At what biaxial strain in the (001) plane is the volume per atom of HgBr2 (P4_2/nmc) equal to 32.760 Å³, within 0.020 Å³? rev-vdW-DF2 calculations in VASP give the answer. The search is limited to -3, -2, -1 and 0 %, as runs at other settings are not possible.

The first run, at 0 %, gives 33.240 Å³. So far the result is too high. Because stretching a crystal usually gives it more volume, the search moves to -2 %, which gives 32.950 Å³. The last two results, joined by a straight line, hit the target at about -3.3 %. A run at -3 %, the nearest setting, gives 32.747 Å³. This is within the tolerance of the target, so the search ends.